### Screening crystals of space group Pmc2_1 that contain silicon for a chosen maximum zone-centre phonon frequency without LO shift

We are looking for a maximum zone-centre phonon frequency without LO shift of 388 cm⁻¹, within 4 cm⁻¹, among 12 crystals of space group Pmc2_1 that contain silicon. The maximum zone-centre phonon frequency without LO shift is calculated for one crystal at a time, with PET-OMat-S in UPET 0.3.1.

Here is the volume per atom of each candidate, taken from earlier calculations.

```json
[
  {"candidate": "NiIrSi2", "volume per atom (Å³)": 13.318},
  {"candidate": "ZrHfSi2", "volume per atom (Å³)": 17.440},
  {"candidate": "TiIrSi2", "volume per atom (Å³)": 14.366},
  {"candidate": "Pt2SiGe", "volume per atom (Å³)": 16.085},
  {"candidate": "Ta2SiGe", "volume per atom (Å³)": 16.136},
  {"candidate": "TiPtSi2", "volume per atom (Å³)": 15.393},
  {"candidate": "PtIrSi2", "volume per atom (Å³)": 14.903},
  {"candidate": "Pt2WSi3", "volume per atom (Å³)": 15.062},
  {"candidate": "Ti2SiC", "volume per atom (Å³)": 12.020},
  {"candidate": "ZrPdSi2", "volume per atom (Å³)": 16.483},
  {"candidate": "ScVSi2", "volume per atom (Å³)": 15.389},
  {"candidate": "PdIrSi2", "volume per atom (Å³)": 14.759}
]
```

This trend holds for crystals of space group Pmc2_1 that contain silicon in earlier results: a larger volume per atom mostly comes with a lower maximum zone-centre phonon frequency without LO shift. It helps us decide which candidate to try.

1. The first candidate is NiIrSi2. Its maximum zone-centre phonon frequency without LO shift comes out as 418 cm⁻¹.
2. Too high a result points to a larger volume per atom, and PdIrSi2, at 14.759 Å³, is calculated next, yielding 411 cm⁻¹.
3. Since the result exceeds the target, the next candidate has a larger volume per atom. This is TiPtSi2 (15.393 Å³), which gives 390 cm⁻¹.

That matches the target of 388 cm⁻¹, so the search ends with this crystal.